To find which of 13 crystals of space group Cm reached a minimum direct gap of 0.73 eV, within 0.07 eV, candidates were calculated singly with PBE in CP2K.

The table below shows the volume per atom for every candidate, taken from earlier calculations.

| candidate | volume per atom (Å³) |
|---|---|
| ScAl2N3 | 11.9 |
| Si3Ge5 | 22.5 |
| Al2GaIn3As3P3 | 25.2 |
| Al3BiO6 | 12.0 |
| Ga2In2AsP3 | 24.4 |
| SnPb2SeS2 | 27.9 |
| AlGa2P3 | 21.0 |
| SnPbTeSe | 31.8 |
| TaNbN2 | 11.0 |
| Ga2B3As2N3 | 11.3 |
| Ga2B3P2N3 | 10.6 |
| NbVO5 | 13.7 |
| Ge2SnTe3 | 31.0 |

Previous calculations on crystals of space group Cm had shown a tendency for the minimum direct gap to be smaller when the volume per atom was larger. That tendency guided which candidate came next.

The search began with AlGa2P3, which gave 1.43 eV. The value was too high, pointing to a larger volume per atom. The next candidate, Al2GaIn3As3P3 with 25.2 Å³, gave 0.73 eV. With that result, the search had found its crystal after two runs.